Here the strain along [001] under uniaxial stress is varied until the uniaxial stress of HfVMn (Imma) lies within 0.3 GPa of 1.6 GPa. Every run uses PBE and the program VASP 6.6.1. Runs are available at -2, -1, +1 and +2 % only, so the answer must be sought among these settings.

We begin at +2 % and obtain 2.9 GPa. It is known that more stretching needs more tensile stress. With the present result too high, that points us towards -1 %, and the calculation there gives -1.5 GPa. The straight line through the last pair of points crosses the target at about +1.1 %, so the next run is at +1 %, the nearest setting. It yields 1.5 GPa. We are within the tolerance, so the search is complete.